**Screening of films with (010) faces that contain oxygen for a target ionisation energy**

Which of 10 films with (010) faces that contain oxygen has an ionisation energy of 6.711 eV, within 0.100 eV? The ionisation energy is calculated with PBEsol in Quantum ESPRESSO, one candidate at a time. Earlier calculations give the mean nearest-neighbour distance of each candidate:

```
candidate        crystal structure    film  mean nearest-neighbour distance (Å)
V2O5(010)                     Pmmn  11.7 Å                               1.6920
BaHfAg2O4(010)                C2/m   6.8 Å                               2.0633
ZrTiPb2O6(010)                Amm2  12.0 Å                               2.0288
Li3Al2GaO6(010)               C2/m   4.3 Å                               1.8621
SrSO3(010)                  P2_1/m   5.3 Å                               1.7245
AlInO3(010)                     Cc  12.1 Å                               1.8068
HfSnO4(010)                 P2_1/c   9.6 Å                               2.0115
Li2NbSbO6(010)                Amm2   6.6 Å                               1.8763
La2S2O(010)                   Pnma   8.1 Å                               2.4877
LiYO2(010)                  P2_1/c   6.1 Å                               1.9434
```

The search is guided by a trend seen in earlier results for films with (010) faces that contain oxygen: where the mean nearest-neighbour distance is larger, the ionisation energy is mostly lower.

First comes La2S2O(010). Its ionisation energy is 4.352 eV.

This is too low, so the next candidate has a smaller mean nearest-neighbour distance: BaHfAg2O4(010), at 2.0633 Å. It gives 4.815 eV.

The value is too low. With a smaller mean nearest-neighbour distance of 1.7245 Å, SrSO3(010) is next and gives 5.897 eV.

Since the value lies below the target, V2O5(010) is chosen next for its smaller mean nearest-neighbour distance of 1.6920 Å. It yields 6.659 eV.

This crystal meets the target of 6.711 eV within the tolerance and is the one that was looked for.